**Tuning the lattice parameter b of RhIrO4 (Cmmm) by pressure**

At what pressure is the lattice parameter b of RhIrO4 (Cmmm) equal to 6.2697 Å, within 0.0070 Å? PBEsol calculations in the unnamed plane-wave code give the answer. The search is limited to 0, 4, 8, 12 and 16 GPa, as runs at other settings are not possible.

The search starts at 0 GPa, with a result of 6.3505 Å. 4 GPa comes next, because pressure usually shortens the lattice parameters and the value so far is too high. It gives 6.3109 Å. A straight line through the two latest runs points to about 8.2 GPa. The run at 8 GPa, closest to it, gives 6.2742 Å. Close enough to the target. Search finished after three runs.